**AlN (wurtzite): finding the pressure that gives the wanted band gap**

This report tracks a search: we vary the pressure for AlN (wurtzite) until its band gap reaches 6.381 eV within 0.040 eV, calculating with G0W0@PBE in ABINIT 10.8.3. Before these calculations, PBEsol relaxes all crystal structures. At present the workflow accepts just the settings 0, 5, 10, 15 and 20 GPa.

At 0 GPa, the first calculation yields 5.652 eV.

At the outermost setting the first run gives a value that is too low. The remaining candidates all lie on one side, and the next run, with 5 GPa, gives 5.878 eV.

A straight line through the last two runs reaches the target at about 16.1 GPa. The nearest available setting is 15 GPa, and it gives 6.279 eV.

The last step goes the right way but not far enough, so we continue to 20 GPa. It gives 6.459 eV.

The target of 6.381 eV lies between the results for 15 GPa and 20 GPa, two neighbouring settings, but neither result falls within the tolerance. The closest is 20 GPa, with 6.459 eV. A straight line between the two results reaches the target at about 17.8 GPa.